## Which of the arsenic-doped crystals that contain silicon has the wanted substitution energy

The aim is to find, among 12 arsenic-doped crystals that contain silicon, one whose substitution energy is 1.50 eV within 0.09 eV. Candidates are done one at a time, with MACE-MPA-0 in MACE.

The candidates and their changes in volume per atom from earlier calculations are listed in the table.

```
candidate     crystal structure                                                               defect  change in volume (%)
TiSi                       Cmmm  As-doped, +0.8% biaxial strain in the (010) plane, cell of 32 atoms                 2.759
ZrSiO4                 I4_1/amd                                           As-doped, cell of 48 atoms                 3.048
SmMn2Si2                 I4/mmm                                           As-doped, cell of 25 atoms                 0.360
Pd6Si2Ge                  P-62m                                           As-doped, cell of 27 atoms                 1.238
Si4GeC3                    Amm2                                           As-doped, cell of 32 atoms                -0.330
TaSiC2                     P3m1                                           As-doped, cell of 48 atoms                 2.682
NbSiC2                     P3m1                                           As-doped, cell of 32 atoms                 3.716
Si9Sn                       R3m                                           As-doped, cell of 40 atoms                -1.484
WSi2                     P6_222                                           As-doped, cell of 27 atoms                 0.894
Ag2HgSiSe2S2                 C2                                           As-doped, cell of 32 atoms                -0.277
ZrHf2TiSi8                   Pm                                           As-doped, cell of 24 atoms                 0.799
ThSiS                    I4/mmm                                           As-doped, cell of 30 atoms                 0.538
```

Earlier results for arsenic-doped crystals that contain silicon show that a larger change in volume per atom mostly goes with a higher substitution energy. This guides the choice among the candidates.

As-doped Si9Sn goes first and gives -0.50 eV. The value is too low. So the next pick is As-doped Ag2HgSiSe2S2, whose change in volume per atom is larger, at -0.277 %. It gives 0.92 eV. A straight line through the last two results puts the target at a change in volume per atom of about 0.216 %. Of the candidates left, As-doped SmMn2Si2 is closest, at 0.360 %. It gives -0.14 eV. As-doped SmMn2Si2 moved the result the wrong way despite its change in volume per atom. The change in volume per atom does not decide everything. The search continues. Being below the target, this calls for a larger change in volume per atom. As-doped WSi2, at 0.894 %, gives 1.51 eV. This crystal meets the target of 1.50 eV. The search stops here.